The task is to find, among 14 elemental crystals, one with an elastic constant C12 of 57 GPa, give or take 7 GPa. Each candidate is calculated in turn with LAK in VASP. The volume per atom of every candidate is known from previous calculations. Here they are.

| candidate | structure | volume per atom (Å³) |
|---|---|---|
| Al | fcc | 15.82 |
| Ti | fcc | 18.20 |
| Mo | bcc | 16.33 |
| Cr | bcc | 11.73 |
| Ta | bcc | 19.01 |
| Rh | fcc | 14.50 |
| Ge | diamond | 24.29 |
| Sn | diamond | 38.07 |
| Co | fcc | 11.56 |
| Si | diamond | 20.36 |
| Na | bcc | 37.25 |
| Au | fcc | 19.25 |
| Ru | fcc | 14.14 |
| Ir | fcc | 14.62 |

Among elemental crystals, a larger volume per atom usually goes with a lower elastic constant C12. The search uses this as a guide. First up is Mo, with a result of 140 GPa. The result is too high. The next pick is Ge, with a larger volume per atom of 24.29 Å³. It returns 36 GPa. By a linear estimate, the target sits at a volume per atom of about 22.68 Å³. The best match left is Si, whose volume per atom is 20.36 Å³. The calculation gives 58 GPa. The result falls within the tolerance. This is the crystal the search set out to find.